## Finding the strain along [110] under uniaxial stress that gives ScN (rock salt) a chosen transverse strain

We want the strain along [110] under uniaxial stress at which ScN (rock salt) has a transverse strain of −0.20 %, with a tolerance of 0.04 %. Each run is a PET-MAD-S 1.6 calculation in UPET. The available settings are -2.4, -1.2, +1.2 and +2.4 %. Values between them cannot be run.

We start at −2.4 %. The result is 0.42 %. The next run uses +1.2 % and gives −0.20 %. This choice follows from two facts: the value so far is too high, and a crystal that is stretched in one direction usually shrinks across it. This result is within the tolerance, and the search ends after two runs.